### Minimum direct gap of BaSrTi2O6 (Pmm2) as a function of strain along [001] under uniaxial stress

Calculations with VASP at the HSE06 level are used to find the strain along [001] under uniaxial stress at which BaSrTi2O6 (Pmm2) has a minimum direct gap of 3.662 eV ± 0.010 eV. All structures had been relaxed beforehand using r2SCAN. Calculations are available only at 0, +0.8, +1.6 and +2.4 %.

The first run, at 0 %, gives 3.583 eV. After the first run, at a boundary setting, the value fell short of the target. The search continues on the one remaining side with +0.8 %, which yields 3.662 eV. This is within the tolerance, and the search ends.